The search covers 15 point defects in crystals that contain aluminium, looking for a maximum gap near the Fermi level of 0.36 eV give or take 0.09 eV. Each candidate is calculated in turn, with PBEsol in VASP. The table lists the distance to the site's neighbours for each candidate, taken from earlier calculations.

| candidate | crystal structure | defect | mean distance to neighbours (Å) |
|---|---|---|---|
| Al3InAs3P | Cm | Sn-doped, cell of 32 atoms | 2.646 |
| AlInCdO4 | R3m | Sn-doped, cell of 28 atoms | 2.040 |
| Al4C3 | R-3m | As-doped, +1.5% biaxial strain in the (0001) plane, cell of 28 atoms | 2.324 |
| Al3B5N8 | Cm | Ge-doped, cell of 32 atoms | 1.884 |
| Al2GaB2N5 | Cm | 25% Mg | 2.000 |
| ScAl4InN6 | Cm | Cd-doped, cell of 36 atoms | 2.184 |
| Al2O3 | R-3c | Au-doped, cell of 40 atoms | 2.135 |
| MgAl2C2 | P-3m1 | Pb-doped, cell of 30 atoms | 2.394 |
| Al2In3As3P2 | Cm | 16.7% S | 2.518 |
| YScAl2N4 | C2 | Zr-doped, cell of 32 atoms | 2.203 |
| InAlSb2 | R3m | Hg-doped, cell of 28 atoms | 2.779 |
| ScAlGaN3 | I4mm | Sn-doped, −2% biaxial strain in the (001) plane, cell of 30 atoms | 2.185 |
| Sc2AlGaO6 | R3 | Ti-doped, cell of 40 atoms | 2.063 |
| AlCuTe2 | I-42d | Ga-doped, cell of 32 atoms | 2.644 |
| Al5SbAs2P2 | Imm2 | Si-doped, cell of 30 atoms | 2.417 |

For point defects in crystals that contain aluminium, earlier results link a larger distance to the site's neighbours with a smaller maximum gap near the Fermi level in most cases. That trend steers the choice of candidate.

Starting with Zr-doped YScAl2N4, the result is 0.73 eV. Too high. The next candidate should have a larger distance to the site's neighbours, so As-doped Al4C3 (2.324 Å) is tried. It gives 0.73 eV. That is too high, so next comes a crystal with a larger distance to the site's neighbours: Si-doped Al5SbAs2P2, at 2.417 Å. It gives 0.77 eV. Si-doped Al5SbAs2P2 does not follow the guide: its result is further off. Distance to the site's neighbours alone does not decide the matter, and the search continues. Since the value is too high, Al2In3As3P2 with 16.7% S is chosen for its larger distance to the site's neighbours of 2.518 Å. Its result is 0.63 eV. Joining the last two points with a straight line gives a distance to the site's neighbours near 2.713 Å. Hg-doped InAlSb2, with 2.779 Å, is nearest among the rest and gives 0.32 eV. That result meets the target of 0.36 eV, and the search stops after five runs.